### Reaching a chosen Fermi velocity in Pt (fcc) by adjusting the pressure

This work finds, by r2SCAN calculations with VASP, the pressure for which the Fermi velocity of Pt (fcc) equals 4.484 ×10⁵ m/s to within 0.010 ×10⁵ m/s. We considered exclusively the values 0, 2.5, 5 and 10 GPa.

At 0 GPa, the initial calculation yields 4.270 ×10⁵ m/s. An initial calculation at the limit of the range gave a value below the target. Only settings in one direction are therefore left, and 5 GPa follows with 4.378 ×10⁵ m/s. Following a straight line through the latest pair of runs points to roughly 9.9 GPa. The calculation at 10 GPa returns 4.481 ×10⁵ m/s. Since this matches the target of 4.484 ×10⁵ m/s within the tolerance, no further runs are needed.